## Mean nearest-neighbour distance of WMo2 (CdI2 type) as a function of thickness of a film with (10-10) faces

At which thickness of a film with (10-10) faces does the mean nearest-neighbour distance of WMo2 (CdI2 type) come to 2.63 Å? The answer is found by calculations with PBEsol in VASP 6.6.1. A deviation of up to 0.01 Å is accepted. The available settings are limited to 3.8, 7.7, 11.5 and 15.4 Å.

At 11.5 Å, the first run gives 2.61 Å. The result lies below the target. The direction of change is not yet known. The next run, at 15.4 Å, gives 2.63 Å. The result matches the target of 2.63 Å within the tolerance. No further runs are needed.